# Finding the strain along [001] under uniaxial stress that gives TaAl2Ni (I-4m2) a target volume per atom

At which strain along [001] under uniaxial stress does the volume per atom of TaAl2Ni (I-4m2) reach 14.74 Å³, within 0.01 Å³? We answer this with PBE calculations in VASP. We can only run the calculation at the following settings: -4.5, -3, -1.5 and 0 %.

We begin with 0 %, which gives 14.82 Å³. The current value is too high, and since stretching a crystal usually gives it more volume, we choose -3 % for the next run. It yields 14.68 Å³. The linear estimate from the two latest results is about -1.7 %. The closest setting to that is -1.5 %, which gives 14.74 Å³. That is within the tolerance, and the search ends here.

For reference, all of these runs are collected here in the order they were carried out.

| strain (%) | volume per atom (Å³) |
|---|---|
| 0 | 14.82 |
| -3 | 14.68 |
| -1.5 | 14.74 |